Using SIESTA with AM05, a series of runs is made to locate the thickness of a film with (10-10) faces at which the surface energy of PtTe2 (CdI2 type) matches 0.520 J/m² to within 0.010 J/m². Calculations can be run only at the following settings: 3.5, 7, 10.5 and 14 Å.

At 3.5 Å, the starting point, the result is 0.400 J/m².

The first run was made at one end of the range of settings, and its value came out too low. Only settings on one side of it therefore remain, so 7 Å was run next, giving 0.519 J/m².

The result is within tolerance, which concludes the search.